Which biaxial strain in the (0001) plane gives GaInSbN (R3m) the wanted volume per atom

The aim is the biaxial strain in the (0001) plane at which the volume per atom of GaInSbN (R3m) comes to 22.6 Å³, within 0.1 Å³. The runs use PBEsol in SIESTA 5.4.2. Calculations are available only at 0, +0.8, +1.6 and +2.4 %.

Run one, at 0 %: 21.8 Å³. The current value is too low, and stretching a crystal usually gives it more volume. This points to +1.6 % as the next setting. It gives 22.3 Å³.

The linear estimate from the last two runs is about +2.56 %. The closest setting available is +2.4 %, which gives 22.6 Å³. That result meets the target of 22.6 Å³ within the tolerance. The search stops after three runs.